Among 14 crystals of space group P4/nmm, we seek one with a bulk modulus of 174 GPa within 8 GPa. The bulk modulus is calculated for one candidate at a time with HSE06 in the unnamed plane-wave code.

The volume per atom of each candidate, known from earlier calculations, is listed below.

| candidate | volume per atom (Å³) |
|---|---|
| ZrNiGe2 | 16.1 |
| ZrPtGe2 | 17.2 |
| TaCrN | 10.9 |
| TaPd | 16.4 |
| ZrTiCu | 17.5 |
| V2Pd | 13.7 |
| TaNbN | 13.0 |
| ZrTaSi | 18.1 |
| ZrCoGe2 | 15.8 |
| TaNbAl6 | 15.7 |
| LaSnO | 23.3 |
| NiSiGe | 14.1 |
| ScHfSn | 23.4 |
| HfTaSi | 17.8 |

Earlier results for crystals of space group P4/nmm show that those with a larger volume per atom mostly have a lower bulk modulus. This tendency guides the choice of candidates.

For the first candidate, TaCrN, the calculation yields 333 GPa.

This result is too high, so a crystal with a larger volume per atom is chosen next: ZrTaSi, with a volume per atom of 18.1 Å³. It gives 169 GPa.

This identifies the crystal sought, and no further candidates need to be examined.